Using GPAW 26.7.0 with PBE0@PBE, I determine which of 11 crystals that contain aluminium has a band gap of 5.957 eV, to within 0.200 eV, by calculating one candidate after another. The crystal structures were relaxed beforehand with PBEsol. Known beforehand is the mean atomic mass of each candidate, as listed here:

| candidate | mean atomic mass (u) |
|---|---|
| AlSbO4 (P3_221) | 35.46 |
| BaSr2Al3Si3H3 (R3) | 40.07 |
| AlBN2 (Pmn2_1) | 16.45 |
| Al5InN6 (C2/m) | 27.81 |
| AlGa3O6 (R3) | 33.21 |
| AlGa2N3 (P6_3mc) | 34.74 |
| MgAl3GaCdO8 (R3m) | 29.67 |
| Al2GaBSb2As2 (Cm) | 65.98 |
| Al4Bi2O9 (Pbam) | 44.66 |
| Al7GaN8 (Cm) | 23.17 |
| AlGa2InP4 (I-42m) | 50.64 |

Among crystals that contain aluminium, a higher mean atomic mass has mostly gone with a smaller band gap in earlier results. I let this guide my choice.

My first calculation is for AlGa2InP4. It gives 2.937 eV.

Too low. The next candidate has a lower mean atomic mass: Al5InN6 (27.81 u). The result is 5.389 eV.

Linear estimate from the last two results: the target at a mean atomic mass near 22.52 u. The closest remaining candidate is Al7GaN8, with 23.17 u, and it yields 5.828 eV.

With this crystal the target is met, and I end the search after three runs.